### Finding the biaxial strain in the (001) plane that sets the density of Fe (bcc)

We wish to know the biaxial strain in the (001) plane at which the density of Fe (bcc) comes to 7.842 g/cm³, give or take 0.010 g/cm³. Calculations with PBE, carried out in GPAW 26.7.0, will settle the question. The settings at which a run can be made are 0, +1, +2 and +3 %, and none besides.

The opening run is made at 0 %, and it returns 8.073 g/cm³. As the current value is too high and stretching a crystal usually lowers its density, the search moves to +1 %. This gives 8.003 g/cm³. The straight line through the last pair of points crosses the target at about +3.3 %, so the next run is at +3 %, the nearest setting. It yields 7.836 g/cm³. This meets the target of 7.842 g/cm³ within the tolerance, and the search ends after three runs.